### Matching a target Debye temperature across crystals of space group P4mm

We search 12 crystals of space group P4mm for one with a Debye temperature of 474.29 K, within 7.00 K, and calculate each candidate in turn with PET-OMat-S in UPET. The following table gives the volume per atom of the candidates, taken from earlier calculations.

| candidate | volume per atom (Å³) |
|---|---|
| ReMoO6 | 13.884 |
| MnFe6PdPt2 | 12.952 |
| Fe2PdPt | 13.863 |
| TiAlCoIr | 13.558 |
| TaCuRhRu | 14.502 |
| MnCo2Ni | 10.838 |
| Ta2CuRu | 15.612 |
| Ta3V3N4 | 11.138 |
| Fe2Co3Pt3 | 13.011 |
| FeCo3Ni3Pt | 11.568 |
| Co3Cu3Pt2 | 12.573 |
| MnFeCo2Ni2 | 11.065 |

Among crystals of space group P4mm, a larger volume per atom mostly goes with a lower Debye temperature, according to earlier results. This guides which candidate we try.

For Ta3V3N4, the first candidate, we get 435.69 K.

This is too low, so we move to a crystal with a smaller volume per atom: MnCo2Ni, with 10.838 Å³. It gives 471.54 K.

This crystal matches the target of 474.29 K, and the search ends.